For Fe2PbAs2H2O10 (C2/m), the biaxial strain in the (100) plane is sought at which the maximum atomic spin moment equals 3.757 μB to within 0.008 μB. The maximum atomic spin moment is calculated with PBE using Quantum ESPRESSO. It should be recorded that runs were possible at -3, -2, -1 and 0 % and at no other settings.

Starting at 0 %, the calculation yielded 3.772 μB. Because the first run was made at the extreme setting and its result was too high, the search can proceed in one direction only. The run at -2 % followed and gave 3.681 μB. The target is enclosed by the runs at -2 % and 0 %. A run at -1 %, which lies between them, gave 3.734 μB. No available setting gives a result within the tolerance. The two settings on either side of the target of 3.757 μB are -1 % and 0 %, and the closer of them is 0 %, which gave 3.772 μB. Linear interpolation between their results indicates a setting of about -0.4 %.

For reference, all runs are collected in the following table in chronological order.

<table>
<tr><th>strain (%)</th><th>max. spin moment of an atom (μB)</th></tr>
<tr><td>0</td><td>3.772</td></tr>
<tr><td>-2</td><td>3.681</td></tr>
<tr><td>-1</td><td>3.734</td></tr>
</table>